How the biaxial strain in the (100) plane controls the volume per atom of TiTaCo6 (P4/mmm)

The target is a volume per atom of 12.784 Å³ for TiTaCo6 (P4/mmm), with a tolerance of 0.020 Å³. The setting to be varied is the biaxial strain in the (100) plane. All runs use EAM in LAMMPS 22 Jul 2025. Calculations are available only at the following settings: 0, +1.5, +3 and +4.5 %.

The first run, at 0 %, gives 12.485 Å³. So far the result is too low. It is known that stretching a crystal usually gives it more volume. The search therefore moves to +3 %. The value there is 12.701 Å³. The last two runs define a straight line. It meets the target at roughly +4.2 %. The closest setting available is +4.5 %, with a result of 12.786 Å³. This lies within the tolerance of the target, so the search ends.